Using MACE with MACE-MPA-0, the Young's modulus is calculated for one candidate at a time, to find which of 12 crystals of three elements has a value of 218.1 GPa, within 7.0 GPa. Earlier calculations give the volume per atom for every candidate, as shown in the following table.

| candidate | structure | volume per atom (Å³) |
|---|---|---|
| CoPdB | Ima2 | 10.34 |
| ZrTaN2 | P-3m1 | 11.62 |
| Ta2SiGe | Pmmm | 16.34 |
| Li4I3Br | Pm-3m | 26.15 |
| FeNi6Pt | Pmm2 | 11.71 |
| InPd2Sb | Pmma | 20.92 |
| Co3Ge2Se2 | R-3m | 15.05 |
| V12Ga3Si | Fm-3 | 13.36 |
| SrLaGa8 | C2/m | 21.28 |
| HfTiC | R3m | 14.73 |
| MgTa2O6 | C2/m | 12.78 |
| MgCu3O4 | P-43m | 11.89 |

Among crystals of three elements, the Young's modulus has mostly been found to decrease as the volume per atom becomes larger in earlier results, so this helped decide which candidate to try next.

The first calculation is for ZrTaN2 and gives 320.4 GPa.

Since the result is above the target, a crystal with a larger volume per atom is chosen next. This is Ta2SiGe, whose volume per atom is 16.34 Å³, and it gives 185.3 GPa.

A straight line through the two latest results points to a volume per atom near 15.19 Å³. The remaining candidate closest to this is Co3Ge2Se2 (15.05 Å³). The calculation yields 129.4 GPa.

The result for Co3Ge2Se2 moved away from the target, against the rule of thumb, so the volume per atom is not all that counts. The search goes on from here. Since the result is below the target, a crystal with a smaller volume per atom is chosen next. This is FeNi6Pt, whose volume per atom is 11.71 Å³, and it gives 215.8 GPa.

This matches the target of 218.1 GPa within the tolerance, so the search among the crystals ends here.